## Finding a crystal with the right surface energy among films that contain niobium

Here there are 13 films that contain niobium, and the goal is the one whose surface energy comes to 1.6 J/m², within 0.1 J/m². Each candidate is calculated separately with SevenNet-0, using SevenNet. The earlier calculations give us the mean nearest-neighbour distance of every candidate, as the table shows:

```
candidate	crystal structure	film	mean nearest-neighbour distance (Å)
Nb2Au3(110)	I4/mmm	6.1 Å	2.78
Nb2CN(11-20)	R-3m	9.4 Å	2.14
ZrTiNbN3(010)	Imm2	4.4 Å	2.02
NbO(110)	Pm-3m	16.8 Å	2.10
TaNbC2(10-10)	P-3m1	16.2 Å	2.24
NaNbO2(11-20)	P6_3/mmc	6.0 Å	2.09
Nb2Mn(0001)	P-3m1	11.4 Å	2.60
ZrNbP(001)	Pnma	4.1 Å	2.55
Nb4WMo5(110)	P4/mmm	6.8 Å	2.70
Nb2AsP(010)	Imm2	3.4 Å	2.49
Nb3Co8(100)	C2/m	4.0 Å	2.43
Ba2YNbO6(110)	Fm-3m	6.0 Å	2.14
Nb2CrCN2(010)	Imm2	6.5 Å	2.06
```

Earlier results for films that contain niobium show that a larger mean nearest-neighbour distance mostly goes with a higher surface energy, and we use that to pick the next candidate.

The first calculation is for NaNbO2(11-20), and the result is 1.4 J/m².

We're below the target, so we pick Nb2CN(11-20), whose mean nearest-neighbour distance of 2.14 Å is larger. That gives 2.0 J/m².

Following a straight line through the last two results lands at a mean nearest-neighbour distance near 2.11 Å. NbO(110), at 2.10 Å, is the nearest remaining match, and it gives 1.6 J/m².

This is the one we wanted, and the search ends after three runs.